Problem: which of 13 crystals that contain hafnium has a band gap of 7.887 eV, within 0.200 eV? The band gap is calculated with r2SCAN in Quantum ESPRESSO 7.5, one candidate at a time. The crystal structures had been relaxed with PBE beforehand. The mean atomic mass is already known for each candidate and is listed below.

```
candidate           mean atomic mass (u)
HfWN2 (P-6m2)                       97.6
Zr3HfCu2 (P2/m)                     96.5
HfTaN2 (P-6m2)                      96.9
Li2HfF6 (P-31m)                     34.0
HfTiO4 (F-43m)                      48.4
ZrHfO4 (I-4m2)                      55.6
La4HfTi3O14 (R-3m)                  50.1
HfTiNbN3 (P3m1)                     60.2
HfMoCN (P3m1)                       75.1
HfTi2TaN4 (P2/m)                    63.9
HfO2 (I4_1/amd)                     70.2
HfTi3O8 (Cmmm)                      37.5
HfTiSi2C4 (P3m1)                    41.3
```

Within crystals that contain hafnium, earlier results show that candidates with a higher mean atomic mass mostly have a smaller band gap. The next candidate is chosen accordingly.

The search begins with HfMoCN, which gives 0.000 eV.

Since the value is below the target, we move to a lower mean atomic mass and take Li2HfF6, whose mean atomic mass is 34.0 u. The result is 7.841 eV.

This crystal meets the target 7.887 eV within the tolerance, so it is the one sought. The search ends after two runs.